Among 9 crystals of space group Pm, the task is to find one with a maximum zone-centre phonon frequency without LO shift of 432.38 cm⁻¹, within 20.00 cm⁻¹. Candidates were run with SevenNet-l3i5 in SevenNet, one by one. The mean atomic mass of every candidate is already known and is listed below.

```
candidate,mean atomic mass (u)
ZrV3Si2Ge2,55.69
SiGeSn2O8,38.84
TiIrRu2Si4,69.32
V2Pd3PtGe2,95.19
MgZn7Te8,93.92
Ni3RuSi3Ge,54.25
Zn3PbTe2Se2,102.06
Hf2V2Si3Ge,76.97
SrZrHfPbO6,66.05
```

For crystals of space group Pm, previous calculations suggest a simple rule: where the mean atomic mass is higher, the maximum zone-centre phonon frequency without LO shift is mostly lower. The next candidate is picked accordingly.

Starting with TiIrRu2Si4, the calculated maximum zone-centre phonon frequency without LO shift is 409.96 cm⁻¹.

That is too low, so a crystal with a lower mean atomic mass comes next: ZrV3Si2Ge2, with a mean atomic mass of 55.69 u. It gives 436.77 cm⁻¹.

That settles it. This crystal is the one looked for, after two runs in total.